Locating a crystal of a given Fermi velocity among crystals that contain nickel

The target is a Fermi velocity of 2.2 ×10⁵ m/s, within 0.2 ×10⁵ m/s, among 8 crystals that contain nickel. We evaluate the candidates singly with WC in SIESTA 5.4.2. Before these calculations, we relax the crystal structures with r2SCAN. The following table lists the mean atomic mass, known beforehand for every candidate.

| candidate | structure | mean atomic mass (u) |
|---|---|---|
| FeNi2Pd | R3m | 70 |
| Ni2CuSi | Heusler | 52 |
| AlGaNi2 | Heusler | 54 |
| MnFeNiPt | P4mm | 91 |
| Ni3Ge | Cu3Au type | 62 |
| TiFeNiPt | P4mm | 89 |
| FeCoNiPt | P4mm | 92 |
| LiNi2Si | Heusler | 38 |

The search draws on earlier results for crystals that contain nickel, in which the Fermi velocity is mostly lower where the mean atomic mass is higher. For LiNi2Si, the first candidate, we obtain a Fermi velocity of 5.1 ×10⁵ m/s. Since the value lies above the target, we choose a higher mean atomic mass and calculate FeNi2Pd (70 u), which gives 2.5 ×10⁵ m/s. Too high. The next candidate, TiFeNiPt, has a higher mean atomic mass (89 u) and yields 2.9 ×10⁵ m/s. TiFeNiPt breaks the rule of thumb, since its result moves away from the target. Other factors besides the mean atomic mass matter, so the search continues. Since the value lies above the target, we choose a higher mean atomic mass and calculate FeCoNiPt (92 u), which gives 2.3 ×10⁵ m/s. The search therefore ends with this crystal after four runs.